For Sc2O3 (R-3c), we seek the share of Sc replaced by Pb that yields a gap between filled and empty levels of 0.713 eV to within 0.100 eV, by means of HSE06 calculations in the unnamed code. The geometries used here were obtained from earlier relaxations with PBE. The search is restricted to the discrete settings 0, 3.57, 6.25 and 25 %.

The first calculation, at 6.25 %, gives 1.121 eV. The value is too high. Since one run alone does not show which way to proceed, a further run is made at 25 %, which yields 0.760 eV. The target is reproduced within the tolerance, and the search terminates at this point.